Our task is to find the pressure at which MgO (rock salt) has a mean nearest-neighbour distance of 2.1028 Å, within 0.0010 Å. We shall do this by running PET-OMat-S calculations in UPET 0.3.1. You cannot pick any setting you like, though. A run can be carried out at 0, 1.5, 3, 4.5 and 6 GPa only.

We begin at 4.5 GPa, which gives 2.1085 Å.

So far the value is too high. Since pressure usually brings the atoms closer together, the next setting to try is 6 GPa, which gives 2.1023 Å. This is within the tolerance, so the search ends here.